At which share of Al replaced by Ga does the mean nearest-neighbour distance of Al2PN (P3m1) reach 2.0332 Å, within 0.0020 Å? Calculations with PBEsol in the unnamed code answer this. The available settings are 0, 25, 50, 75 and 100 %, and no others can be run.

The first run, at 100 %, gives 2.0639 Å. An end setting was tried first, and the value it gave lies above the target. The remaining candidates are therefore all on one side. 75 % is next and yields 2.0488 Å. Drawing a straight line through the last two results puts the target near 49 %. The next run is at 50 %, the nearest setting available, and gives 2.0343 Å. This result is close enough to the target, so no further run is needed.